Data on Cu (hcp): density versus biaxial strain in the (0001) plane

The search described below seeks the biaxial strain in the (0001) plane at which Cu (hcp) has a density of 8.67 g/cm³, within 0.02 g/cm³, with every run done with ADP in LAMMPS. Runs are available at 0, +1.5, +3 and +4.5 % and at no other settings, which means the setting in question can only be one of these.

A first calculation at 0 % yields 8.96 g/cm³.

It is known that stretching a crystal usually lowers its density. With the current value too high, this pointed the search toward +1.5 %, and the run there gave 8.80 g/cm³.

A linear estimate from the last two results places the target near +2.7 %. The closest setting available is +3 %, where the value is 8.66 g/cm³.

This satisfies the tolerance, and the search is complete.